## Which of the crystals of space group C2/m has the wanted shear modulus?

We have 12 crystals of space group C2/m and want one with a shear modulus of 85.9 GPa, within 4.0 GPa. The shear modulus is calculated for one candidate at a time, with SevenNet-l3i5 using SevenNet.

For each candidate, the volume per atom is known from earlier calculations:

```
candidate,volume per atom (Å³)
CdSnO3,14.299
MgHf4Pt,20.581
Sc5Al2P7,18.085
Ni3Bi4,21.157
Ni4Pd,11.885
TaMoSi2Ge2,14.938
FeNiMo4B4,10.408
GaBiO3,13.817
Fe3Co2Pd5,13.693
LiCuO2,9.776
ZrTi6N7,9.983
Sr2NbSnO6,13.857
```

Among crystals of space group C2/m, earlier results show a general pattern: where the volume per atom is larger, the shear modulus is mostly lower. This helps guide the search.

Our first choice is Ni3Bi4, and its shear modulus turns out to be 21.2 GPa.

Below the target: a smaller volume per atom is needed, and TaMoSi2Ge2, at 14.938 Å³, gives 84.3 GPa.

So the answer is TaMoSi2Ge2, with a value of 84.3 GPa. The search needed two runs.